The goal is to find the strain along [111] under uniaxial stress at which the minimum direct gap for ZnTe (zinc blende) comes to 4.680 eV, within 0.005 eV. I ran CAM-B3LYP calculations in VASP 6.6.1 at several settings. The atomic positions and cells were relaxed with r2SCAN first, and the calculations here were run on those structures. The calculations can only be done at 0, +0.5, +1 and +1.5 %. Any answer has to come from that set.

I started at 0 % and got 4.742 eV. Since the first run used an extreme setting and its value was too high, the search can only move one way from there. The next run, with +0.5 %, gave 4.710 eV. The linear estimate from the last two runs is about +0.97 %. I used the nearest available setting, +1 %, and got 4.677 eV. That's within the tolerance, so the search is done.